At what biaxial strain in the (001) plane does the strain normal to the plane of YSc2InN4 (I-4m2) reach 1.4 %, to within 0.1 %? We answer this with calculations using MACE-MPA-0+D3(BJ) in MACE. The setting cannot be varied freely here, because results can be obtained at -2, -1, +1 and +2 % and at no other values.

At −1 %, the starting point, the result is 0.7 %. At this stage the value is too low. It is known that a crystal that is stretched in a plane usually gets thinner across it, and so the setting −2 % should bring the value closer to the target. The run gives 1.4 %. The result lies within the tolerance, and the search for 1.4 % is complete after two runs.